### In2O3 (R-3c): setting the density by share of In replaced by Ga

Search log for In2O3 (R-3c): which share of In replaced by Ga gives a density of 6.963 g/cm³, with a tolerance of 0.040 g/cm³? Each point is a PBEsol calculation in VASP 6.6.1. Available settings for the runs: 0, 25, 50, 75 and 100 %, and no others.

A first run is made at 0 % and gives 7.210 g/cm³.

With the starting run at the edge of the range and its value too high, all remaining candidates lie on one side. Result for 50 %: 6.982 g/cm³.

That is within tolerance, so the search stops here.